**Finding the biaxial strain in the (11-20) plane at which GaAlN2 (P3m1) reaches a target electronic permittivity**

We look for the biaxial strain in the (11-20) plane at which GaAlN2 (P3m1) has an electronic permittivity of 5.19. A difference of 0.01 is allowed. The runs use PBE in the unnamed code. Only a fixed set of settings can be used. These are -2.4, -1.6, -0.8 and 0 %.

Our first calculation is at -2.4 %. It yields 5.10. The first run already sat at an end of the range and came out too low. So the search can only move in one direction. We try -0.8 % next. It gives 5.16.

A straight line through the last two runs reaches the target at about 0.00 %. The nearest available setting is 0 %. It gives 5.20. The value matches 5.19 within the tolerance, and no further run is needed.